Finding the biaxial strain in the (100) plane that gives HfSnO4 (Pmma) a wanted mean nearest-neighbour distance

We want to find the biaxial strain in the (100) plane at which HfSnO4 (Pmma) attains a mean nearest-neighbour distance of 1.958 Å, to within 0.003 Å. This is done with a series of calculations using PBEsol in the unnamed plane-wave code. The calculations, however, can only be carried out at -4.5, -3, -1.5 and 0 %, and at no other settings.

The search opens with a run at −4.5 %, and the result is 1.919 Å. The result up to this point is too low. It is known that stretching a crystal usually moves its atoms apart, so the setting has to be shifted accordingly, and with −3 % the calculation gives 1.937 Å.

A linear estimate from the last two runs places the target at roughly −1.3 %, so the next run is at the nearest available setting, −1.5 %. It gives 1.957 Å. With this result inside the tolerance, the search stops, having taken three runs in total.